Searching crystals that contain selenium for a target minimum direct gap

We searched 8 crystals that contain selenium for one with a minimum direct gap of 1.2 eV, within 0.1 eV. Each candidate was calculated in turn with PBE in FLEUR MaX-R8.1. Structural relaxation had been done with PBEsol before these calculations. The table lists the mean atomic mass of each candidate, which was already known.

| candidate | structure | mean atomic mass (u) |
|---|---|---|
| Pb5TeSe2S2 | R-3m | 138.57 |
| Pb3Se2S | P-3m1 | 135.27 |
| Ge4TeSeS2 | Cm | 70.15 |
| Mg3Se2S | Imm2 | 43.82 |
| K5NaSe3 | P-62m | 50.60 |
| CuSbSeO | R3m | 70.07 |
| Zn4TeSe3 | P-43m | 78.25 |
| MgZnSe2 | Cm | 61.91 |

The choice of candidates followed a trend from earlier results for crystals that contain selenium. In these, the minimum direct gap mostly falls as the mean atomic mass rises.

MgZnSe2 was calculated first. It gives 1.9 eV.

To lower the result, we chose Zn4TeSe3, whose mean atomic mass is higher (78.25 u). This gives 1.1 eV.

The result is within the tolerance, so the search ends with this crystal after two runs.